Adjusting the pressure to reach a wanted band gap in Ba2ZrTiO6 (Fm-3m)

We want the pressure at which Ba2ZrTiO6 (Fm-3m) has a band gap of 2.50 eV. A deviation of up to 0.01 eV is acceptable. The calculations use revPBE in FLEUR. Before these calculations, all structures had been relaxed with PBE. Only the settings 0, 5, 10, 15 and 20 GPa are available for the calculations.

Start with a run at 0 GPa. This gives 2.35 eV. A first result below the target at the outermost setting leaves only one direction open. The search therefore turns to 5 GPa and finds 2.43 eV.

A linear estimate from the last two runs gives about 9.4 GPa. The nearest setting we can use is 10 GPa. There the value is 2.50 eV. That is close enough to 2.50 eV. No further run is needed.